Runs with PBEsol in VASP 6.6.1 are used to find the strain along [100] under uniaxial stress at which InCd3 (Immm) reaches a transverse strain of -0.23 %. A deviation of up to 0.05 % is accepted. The settings available for runs are -1.6, -0.8, +0.8 and +1.6 %, and no others.

The first run, at +1.6 %, gives -0.49 %. The current value is too low. The next setting follows from physics, because a crystal that is stretched in one direction usually shrinks across it. We choose -0.8 %. It yields 0.25 %. A straight line through the last two runs reaches the target at about +0.76 %. The nearest available setting is +0.8 %. It gives -0.23 %. This falls within the tolerance of the target value, -0.23 %. The search ends after three runs.

The following table collects every run, in order of execution.

| strain (%) | transverse strain (%) |
|---|---|
| 1.6 | -0.49 |
| -0.8 | 0.25 |
| 0.8 | -0.23 |